Which of 11 copper vacancies has a defect formation energy of -0.47 eV, within 0.05 eV? The candidates were calculated one at a time with MACE-MPA-0+D3(BJ) in MACE to answer this.

Previous calculations supply the maximum shift of a host atom for all candidates, listed in the table that follows.

\begin{tabular}{lrrr}
\hline
candidate & crystal structure & defect & max. shift of a host atom (Å) \\
\hline
AlInCu2O4 & P-3m1 & Cu vacancy, cell of 31 atoms & 0.06 \\
CuScO2 & P6\_3/mmc & Cu vacancy, cell of 31 atoms & 0.06 \\
CuAg3I4 & P-43m & Cu vacancy, cell of 31 atoms & 0.10 \\
InCuSe2 & I-42d & Cu vacancy, cell of 31 atoms & 0.14 \\
Cu3N & ReO3 type & Cu vacancy, cell of 31 atoms & 0.14 \\
GaInCu2O4 & P-3m1 & Cu vacancy, cell of 31 atoms & 0.06 \\
Cu2O & Pn-3m & Cu vacancy, cell of 23 atoms & 0.29 \\
Al2CuAgSe4 & I-4 & Cu vacancy, cell of 31 atoms & 0.14 \\
MgCu2SnTe4 & I-4 & Cu vacancy (site 2 of 2), cell of 31 atoms & 0.18 \\
InCu7O4 & C2/m & Cu vacancy (site 4 of 4), cell of 23 atoms & 0.27 \\
CdCu2SnS4 & I-42m & Cu vacancy, cell of 31 atoms & 0.12 \\
\hline
\end{tabular}

The choice of candidates was guided by a trend seen earlier for copper vacancies: where the maximum shift of a host atom is larger, the defect formation energy is mostly lower.

1. The first calculation, for the Cu vacancy in AlInCu2O4, gives a defect formation energy of 0.99 eV.
2. Being too high, the result leads to the Cu vacancy in InCu7O4, a candidate with a larger maximum shift of a host atom of 0.27 Å. Its calculation gives 0.01 eV.
3. To bring the value down, the search moves to a larger maximum shift of a host atom and takes the Cu vacancy in Cu2O (0.29 Å), which gives -0.50 eV.

This is the crystal the search was looking for, so no further candidates were examined.